For InN (zinc blende), we look for the share of In replaced by Al that gives a lattice parameter a of 4.97 Å (within 0.03 Å). Calculations with PBEsol in GPAW will tell us. Our choice is limited to 0, 25, 50, 75 and 100 %. Any other setting is outside what we can compute.

We start at 75 %. The result is 4.53 Å. Too low. We need a second point to see which way the value moves. At 50 % it is 4.68 Å. Draw a straight line through the last two runs. It reaches the target at about 2 %. The nearest available setting is 0 %. It gives 4.98 Å. This is close enough to the target of 4.97 Å. We stop here.